**Tuning the formation energy of CuPSe (Pnma) by share of Cu replaced by Ag**

For CuPSe (Pnma), we look for the share of Cu replaced by Ag that gives a formation energy of -0.11 eV/atom within 0.01 eV/atom, using PET-OMat-S calculations in UPET. We restrict the calculations to the settings 0, 25, 50, 75 and 100 %, since the setup admits no others.

Starting at 0 %, we find -0.14 eV/atom.
The first run uses the outermost setting and returns a value that is too low, so every remaining candidate lies on one side of it. The next run uses 25 % and gives -0.11 eV/atom.
This lies within the tolerance, and the search ends after two runs.